Selecting from crystals that contain boron by density

We look among 13 crystals that contain boron for one with a density of 3.3 g/cm³, within 0.1 g/cm³. The density is calculated for one candidate at a time, with PBEsol in the unnamed plane-wave code.

The table lists the mean atomic mass of each candidate, which is already known.

```
candidate     structure  mean atomic mass (u)
MnAl2B6            R-3m                  19.3
VCrB4              Pmma                  24.4
BAs         zinc blende                  42.9
GaBAs2              R3m                  57.6
GaBSb2             P3m1                  81.0
YSc2BN4          I4/mmm                  30.7
MnCrB4             Pmmm                  25.0
RbBe2BO3F2          R32                  22.3
In4BSb3As2          R3m                  98.5
AlGa2BAs4          P3m1                  59.6
InBP2             P-3m1                  46.9
B4As2PN             R3m                  29.8
B4PN3             P-43m                  14.5
```

This trend holds for crystals that contain boron in earlier results: a higher mean atomic mass mostly means a higher density. It guides the next choice. First, MnAl2B6: the density is 4.0 g/cm³. Since the value is too high, we try B4PN3. Its mean atomic mass of 14.5 u is lower. The result is 3.3 g/cm³. This is the crystal sought. In total, two runs were made.